This search concerns Os2B3C (Pmn2_1): which pressure gives a lattice parameter b of 8.230 Å, within 0.005 Å? Each run is a PBE calculation in VASP. We can only run the calculations at 0, 4, 8 and 12 GPa.

The first run, at 8 GPa, gives 8.263 Å. Our value is too high, and pressure usually shortens the lattice parameters. The search therefore moves to 12 GPa, where we get 8.232 Å. This meets the target of 8.230 Å within the tolerance. The search is complete.